**In2Ge2O7 (C2/m): finding the strain along [001] under uniaxial stress that gives a chosen band gap**

At which strain along [001] under uniaxial stress does the band gap of In2Ge2O7 (C2/m) come to 1.917 eV, within 0.004 eV? I answered this with PBE+D3 calculations in CP2K. All structures come from an earlier relaxation with PBEsol, and I used them as they were. Runs can be done at -2.4, -1.2, 0, +1.2 and +2.4 % and at no other setting.

The first run, at 0 %, gave 1.987 eV.

The value is too high, and one run alone does not show the direction. A second run at +2.4 % gave 1.917 eV. Since this lies within the tolerance, no further runs were needed. The search took two runs in total.